**Target lattice parameter c for PaRbF6 (Cmme): search over pressure**

The search looks for the pressure that brings the lattice parameter c of PaRbF6 (Cmme) to 6.59 Å within 0.02 Å, using PET-MAD-S 1.6+D3(BJ) calculations in UPET 0.3.1. Only the settings 0, 2.5, 5 and 7.5 GPa are available for runs.

At 0 GPa, the first calculation gives 6.87 Å. It is known that pressure usually shortens the lattice parameters. As the value so far is too high, 2.5 GPa is chosen next and yields 6.69 Å.

The last two runs give a linear estimate of about 3.9 GPa, so the next run is at 5 GPa, the nearest available setting. It gives 6.59 Å. This meets the target 6.59 Å within the tolerance. The search ends here, after three runs.